Among 9 crystals with the half-Heusler structure, we want one whose maximum zone-centre phonon frequency without LO shift comes to 230.15 cm⁻¹, within 6.00 cm⁻¹. The calculations use PBEsol in SIESTA 5.4.2, one candidate at a time.

Here is the volume per atom for each candidate, as found in earlier calculations:

| candidate | volume per atom (Å³) |
|---|---|
| LiAgS | 17.47 |
| HfInAu | 21.69 |
| VPtSi | 16.05 |
| LiAgTe | 22.70 |
| ScAuSn | 22.18 |
| NiRuSi | 13.63 |
| TiNiSi | 14.07 |
| CoPdSi | 13.47 |
| LiAlSn | 21.99 |

For crystals with the half-Heusler structure, a larger volume per atom mostly goes with a lower maximum zone-centre phonon frequency without LO shift, as earlier results show. That helps us decide which candidate to try.

1. We start with TiNiSi. Its maximum zone-centre phonon frequency without LO shift comes out as 353.38 cm⁻¹.
2. We are above the target, which points to a larger volume per atom. The next candidate is HfInAu, with a volume per atom of 21.69 Å³, and it gives 174.12 cm⁻¹.
3. We are below the target, which points to a smaller volume per atom. The next candidate is LiAgS, with a volume per atom of 17.47 Å³, and it gives 285.10 cm⁻¹.

This search ends without finding the crystal we wanted. According to the results so far and the rule we used to choose candidates, its volume per atom should lie between 17.47 Å³ and 21.69 Å³. None of the untried candidates has a volume per atom in that range. Over all three runs, the closest result was the one for LiAgS, at 285.10 cm⁻¹.